Calculations with LDA in VASP are used to determine the pressure at which the volume per atom of GaRu (CsCl type) comes to 13.00 Å³, within a tolerance of 0.02 Å³. Runs can be made at 0, 1.5, 3, 4.5 and 6 GPa, but not at values in between or beyond these.

At 0 GPa, the initial run gives a value of 13.09 Å³. The result up to this point is too high. It is known that pressure lowers the volume per atom, so the setting has to be shifted accordingly, and with 1.5 GPa the calculation gives 13.01 Å³. The result is close enough to the target value of 13.00 Å³ to fall within the tolerance, and the search is complete after two runs.